### Matching a required electron affinity within a set of films with (11-20) faces

Among 14 films with (11-20) faces, one is sought whose electron affinity equals 1.65 eV within 0.07 eV. The candidates are calculated one after the other with HSE06 in VASP. All calculations use crystal structures that had previously been relaxed with PBEsol. For each candidate, the band gap has already been calculated. The values are as follows.

<table>
<tr><th>candidate</th><th>crystal structure</th><th>film</th><th>band gap (eV)</th></tr>
<tr><td>Al2SbP(11-20)</td><td>R3m</td><td>4.1 Å</td><td>2.548</td></tr>
<tr><td>Al2BiAs(11-20)</td><td>R3m</td><td>8.5 Å</td><td>1.185</td></tr>
<tr><td>GaInSb2(11-20)</td><td>P3m1</td><td>4.5 Å</td><td>1.896</td></tr>
<tr><td>Al2TeC(11-20)</td><td>R3m</td><td>7.2 Å</td><td>1.490</td></tr>
<tr><td>MgGeN2(11-20)</td><td>P3m1</td><td>4.8 Å</td><td>1.990</td></tr>
<tr><td>PbS(11-20)</td><td>NiAs type</td><td>12.2 Å</td><td>1.165</td></tr>
<tr><td>B3BiSbAs(11-20)</td><td>P3m1</td><td>7.3 Å</td><td>0.879</td></tr>
<tr><td>NaAlO2(11-20)</td><td>R-3m</td><td>8.6 Å</td><td>4.520</td></tr>
<tr><td>In3SbAs2(11-20)</td><td>P3m1</td><td>6.6 Å</td><td>0.847</td></tr>
<tr><td>Ge(11-20)</td><td>P6_3/mmc</td><td>4.0 Å, H-capped</td><td>3.491</td></tr>
<tr><td>ZnBe3Se2S2(11-20)</td><td>R3m</td><td>9.0 Å</td><td>2.977</td></tr>
<tr><td>Ga2CS(11-20)</td><td>R3m</td><td>10.5 Å</td><td>1.868</td></tr>
<tr><td>Ge4SnTe2S3(11-20)</td><td>R3m</td><td>4.0 Å</td><td>1.643</td></tr>
<tr><td>AlN(11-20)</td><td>wurtzite</td><td>9.3 Å</td><td>4.239</td></tr>
</table>

The choice is guided by earlier results for films with (11-20) faces: where the band gap is larger, the electron affinity mostly takes a smaller value. The search begins with Al2BiAs(11-20). Its electron affinity is calculated to be 3.81 eV. As the value exceeds the target, the next candidate should have a larger band gap. This is NaAlO2(11-20), at 4.520 eV, which gives 1.61 eV. This crystal is therefore the one sought, and the search ends.